The volume per atom of ZrSiO4 (I4_1/amd) as a function of biaxial strain in the (001) plane

I looked for the biaxial strain in the (001) plane at which ZrSiO4 (I4_1/amd) has a volume per atom of 10.789 Å³, allowing 0.020 Å³ either way, and used r2SCAN in the unnamed plane-wave code for every run. Runs can be done at -1, 0, +1 and +2 % and at no other setting.

At 0 %, the first run gave 10.948 Å³. The value so far is too high. Since stretching a crystal usually gives it more volume, I moved to −1 %, which gave 10.802 Å³. Since this lies within the tolerance, no further runs were needed. The search took two runs in total.